**Search over biaxial strain in the (001) plane for a target band gap in Zn2SiGeN4 (Pc)**

Using HSE06@PBE in GPAW, we searched for the biaxial strain in the (001) plane that brings the band gap of Zn2SiGeN4 (Pc) to 4.41 eV, with a tolerance of 0.03 eV. The structures used here were relaxed beforehand with PBEsol. The set of settings we were able to run comprises -2, -1, 0, +1 and +2 % and nothing else.

At 0 %, the first calculation returned 4.20 eV. The result lay too low. To learn which way to move, we ran a second calculation at -2 %, giving 4.43 eV. That is close enough to the target of 4.41 eV, and no further runs were needed.